# Searching crystals that contain gallium for a given band gap

Which of 12 crystals that contain gallium has a band gap of 0.969 eV, within 0.100 eV? The band gap is calculated for one candidate at a time, with LDA in Quantum ESPRESSO 7.5. Structural relaxation was done beforehand, with PBE.

The candidates and their known values of the mean atomic mass are given below.

| candidate | structure | mean atomic mass (u) |
|---|---|---|
| Al2GaInO6 | Cm | 33.5 |
| Na2GaCoO4 | P-3m1 | 29.8 |
| Ga2InBAs4 | P3m1 | 70.6 |
| LaYGa2O6 | P4/mmm | 46.3 |
| AlGa2Sb2N | I-4m2 | 70.7 |
| Mn2GaAu | P4/mmm | 94.1 |
| Ga2SbP | P3m1 | 73.0 |
| GaCuF4 | R-3m | 34.9 |
| YScGaN3 | C2/c | 40.9 |
| Al2GaSb3 | Imm2 | 81.5 |
| Ga2O3 | Ia-3 | 37.5 |
| Sc2GaN3 | P-3m1 | 33.6 |

Earlier results for crystals that contain gallium show that those with a higher mean atomic mass mostly have a smaller band gap. This guides the choice of candidates.

1. First in line is Al2GaSb3, with a calculated value of 0.518 eV.
2. Too low. A lower mean atomic mass should help, so Ga2SbP (73.0 u) comes next and yields 0.000 eV.
3. Contrary to the rule of thumb, Ga2SbP took the value further from the target. The mean atomic mass is clearly not all that counts, and the search continues. Since the value is too low, we turn to YScGaN3, with a lower mean atomic mass of 40.9 u. The result is 0.902 eV.

That matches the target of 0.969 eV, so this is the crystal that was sought.